# Finding the share of Zn replaced by Cd that gives Zn3WN4 (Pmn2_1) a chosen density

For Zn3WN4 (Pmn2_1), a density of 7.699 g/cm³ is targeted, with a tolerance of 0.010 g/cm³. The share of Zn replaced by Cd is varied, and each setting is calculated with r2SCAN in VASP. The calculations are available only at the following settings: 0, 16.7, 66.7, 83.3 and 100 %.

The first run, at 16.7 %, gives 7.495 g/cm³. Since the value is too low and one run gives no direction, the next run is at 0 %. It yields 7.391 g/cm³.

The last two runs suggest, by a linear estimate, a setting of about 49 %. The closest available one is 66.7 %. It gives 7.703 g/cm³. This value is within the tolerance. The search ends after three runs.

All runs are collected in the following table. They appear in the order in which they were carried out.

| share replaced (%) | density (g/cm³) |
|---|---|
| 16.7 | 7.495 |
| 0 | 7.391 |
| 66.7 | 7.703 |